Among 11 crystals of the CsCl type, we look for one with a maximum zone-centre phonon frequency without LO shift of 270 cm⁻¹, within 10 cm⁻¹. The maximum zone-centre phonon frequency without LO shift is calculated with r2SCAN in VASP 6.6.1 for one candidate after another. Below is the mean nearest-neighbour distance of each candidate, taken from earlier calculations.

```
candidate	mean nearest-neighbour distance (Å)
HfMo	2.863
AlPd	2.643
LiAg	2.724
CsK	5.031
CaCd	3.313
AlCo	2.444
InPt	2.847
CsBr	3.746
BeAu	2.551
MgTl	3.146
ZrPt	2.895
```

Earlier results for crystals of the CsCl type show that those with a larger mean nearest-neighbour distance mostly have a lower maximum zone-centre phonon frequency without LO shift. We use this to guide the choice.

We begin with CaCd, for which the calculation gives 147 cm⁻¹.

This is too low, so we turn to a crystal with a smaller mean nearest-neighbour distance: BeAu, whose mean nearest-neighbour distance is 2.551 Å. It gives 273 cm⁻¹.

BeAu meets the target with 273 cm⁻¹, close enough to 270 cm⁻¹, after two runs.